This entry records a search among 14 crystals that contain aluminium for one with an effective electron mass of 0.376 mₑ, within 0.009 mₑ. Candidates are calculated one after another with MS2, using GPAW. These calculations start from structures that had already been relaxed with PBEsol.

Earlier calculations give the following band gap for the candidates:

```
candidate      structure  band gap (eV)
Al3AsP2             P3m1           1.70
ZnAl4CdO8          F-43m           3.42
Al8As5P3              Pm           1.66
YAlN2              P-4m2           1.02
AlGaIn2S6             R3           1.49
AlIn3N4            P-43m           0.52
AlInAsP             Pmm2           1.38
ScAlGaN3            P3m1           1.70
Al2AsP               R3m           1.73
Al2GaInSbAsP2         Pm           0.69
Al5InAs6            P3m1           1.18
Al2GaN3            I-4m2           3.47
Al3GaO6               R3           5.19
Al6GaBAs8           P3m1           0.56
```

Among crystals that contain aluminium, a larger band gap has mostly gone with a larger effective electron mass in earlier results. The search uses this to pick the next candidate.

The first calculation, for AlInAsP, gives an effective electron mass of 0.304 mₑ.

Too low, so Al2AsP is chosen next for its larger band gap of 1.73 eV. Its result is 0.324 mₑ.

The value is below the target. The next candidate has a larger band gap: ZnAl4CdO8, at 3.42 eV, which gives 0.322 mₑ.

The result for ZnAl4CdO8 moved away from the target, against the rule of thumb, so the band gap is not all that counts. As the result is too low, the search moves to a larger band gap, choosing Al2GaN3 (3.47 eV). This gives 0.246 mₑ.

Al2GaN3 goes against the expected trend, moving the result away from the target. Other factors besides the band gap must matter. As the result is too low, the search moves to a larger band gap, choosing Al3GaO6 (5.19 eV). This gives 0.371 mₑ.

That matches the target of 0.376 mₑ, and the search stops after five runs.